Using the unnamed code with PBE, the formation energy was computed candidate by candidate to find which of 16 crystals that contain zinc comes to −0.57 eV/atom within 0.09 eV/atom. From earlier calculations, the mean nearest-neighbour distance is already known for every candidate. These values are collected below.

| candidate | mean nearest-neighbour distance (Å) |
|---|---|
| ZnSiO3 (Ibam) | 1.7001 |
| MgZn4CdO6 (Cm) | 2.0082 |
| ZnRuBiP (R3m) | 2.5299 |
| ScZnTlO4 (R3m) | 2.0711 |
| ZnGeO2 (P3m1) | 1.9870 |
| ZnCdGeSnO6 (R3) | 1.9527 |
| ZnPbTeSe (P3m1) | 2.7165 |
| ZnCdPt2 (P4/mmm) | 2.7248 |
| Zn4SiGeSn2O12 (R3) | 1.9237 |
| MgZn2CdTe4 (P-4m2) | 2.7290 |
| Zn4AlInO7 (P6_3/mmc) | 1.9775 |
| Zn4Hg4SeS7 (P3m1) | 2.4516 |
| Mg3ZnSe4 (P-43m) | 2.5373 |
| TiZnTeC (R3m) | 2.1401 |
| ZrTiZn2O6 (C2/m) | 1.9572 |
| ZnBeTeSe (P3m1) | 2.3581 |

The choice of candidates was guided by earlier results for crystals that contain zinc, in which those with a larger mean nearest-neighbour distance mostly show a higher formation energy. To begin, Zn4SiGeSn2O12 is taken, giving a formation energy of −1.60 eV/atom. Since the value is below the target, the next choice is ZnBeTeSe, whose mean nearest-neighbour distance is larger at 2.3581 Å. The result is −0.55 eV/atom. This crystal is therefore the one sought, and the search ends here.